At which pressure does the volume per atom of GePb5C4 (R3m) come to 20.32 Å³, within 0.03 Å³? Calculations with PBEsol in VASP 6.6.1 answer this. No values are stored for settings other than 0, 0.5, 1, 1.5 and 2 GPa.

A first calculation at 0 GPa yields 20.73 Å³. The value so far is too high. Since pressure lowers the volume per atom, the next run uses 1 GPa, which gives 20.46 Å³. A linear estimate from the previous two runs gives about 1.52 GPa. Next comes 1.5 GPa, the nearest available setting, with 20.34 Å³. This is within the tolerance, so the search ends here.